### Finding the right biaxial strain in the (010) plane for a chosen mean nearest-neighbour distance in Li2CuTeS3I (Cm)

The goal is a mean nearest-neighbour distance of 2.4247 Å for Li2CuTeS3I (Cm), give or take 0.0008 Å. The question is what biaxial strain in the (010) plane gets there. We use PET-OMat-S calculations in UPET 0.3.1 to find out. Runs were possible at a fixed set of settings only. These were -1, 0, +1 and +2 %.

We start at −1 %. The result is 2.4080 Å. It is known that stretching a crystal usually moves its atoms apart. With the value too low, the search turns to 0 %. The result there is 2.4139 Å. A straight line through the last two runs hits the target at about +1.8 %. The nearest available setting is +2 %. It gives 2.4246 Å. The value is within the tolerance. No further runs are needed.